## Search over pressure for a target minimum direct gap in GaN (wurtzite)

We search for the pressure at which the minimum direct gap of GaN (wurtzite) reaches 2.07 eV within 0.01 eV, computing each run with PBEsol in VASP 6.6.1. The setup permits runs at 0, 2.5, 5 and 7.5 GPa. No intermediate or further settings enter the calculation.

At 0 GPa, the first calculation yields 1.90 eV.
The first run uses the outermost setting and returns a value that is too low, so every remaining candidate lies on one side of it. The next run uses 2.5 GPa and gives 1.99 eV.
A straight line through the two latest runs points to about 4.7 GPa. The closest available setting, 5 GPa, returns 2.07 eV.
The result meets the target of 2.07 eV within the tolerance, so the search stops here.

The table below lists all runs described above, in the order in which we make them.

```
pressure (GPa)  minimum direct gap (eV)
0                                  1.90
2.5                                1.99
5                                  2.07
```